We want to find, among 8 crystals that contain phosphorus, one with a Young's modulus of 101 GPa, give or take 2 GPa. I calculate the Young's modulus with r2SCAN+rVV10 in VASP 6.6.1 for one candidate after the other.

Earlier calculations give the volume per atom for every candidate, as follows:

| candidate | structure | volume per atom (Å³) |
|---|---|---|
| Ca3PN | Pm-3m | 20.7 |
| GaP | P-6m2 | 23.2 |
| AlGaBiP | Pmm2 | 25.4 |
| RuP2 | Pnnm | 14.5 |
| Al3AsP2 | P3m1 | 21.1 |
| BP | P-6m2 | 16.3 |
| GaIn3P4 | P-43m | 24.0 |
| In4AsP3 | P-43m | 26.1 |

The choice was guided by earlier results for crystals that contain phosphorus, where those with a larger volume per atom mostly had a lower Young's modulus.

1. Starting with AlGaBiP, the result was 89 GPa.
2. The value is too low, so the next choice was GaIn3P4, whose volume per atom is smaller at 24.0 Å³. It came out at 100 GPa.

That matches the target of 101 GPa within the tolerance, so this is the crystal I was looking for. It took two runs to find it.